The task is to find the pressure that brings the band gap of AlHO2 (Pmn2_1) to 8.21 eV. A deviation of up to 0.04 eV is accepted. We use HSE06@PBE in GPAW. The geometries come from an earlier relaxation with PBE. The calculations can be done at 0, 2.5, 5 and 10 GPa only.

At 0 GPa, the first run yields 7.52 eV.
The search started from an extreme setting. That run gave a value that was too low. All remaining settings therefore lie on one side. The next choice was 2.5 GPa, which gave 7.71 eV.
The last two runs suggest, on a straight line, about 9.1 GPa. So the next run is at 10 GPa, the nearest setting. It gives 8.23 eV.
The value falls within the tolerance. The search took three runs in all.

The runs are collected below in the order in which they were done.

| pressure (GPa) | band gap (eV) |
|---|---|
| 0 | 7.52 |
| 2.5 | 7.71 |
| 10 | 8.23 |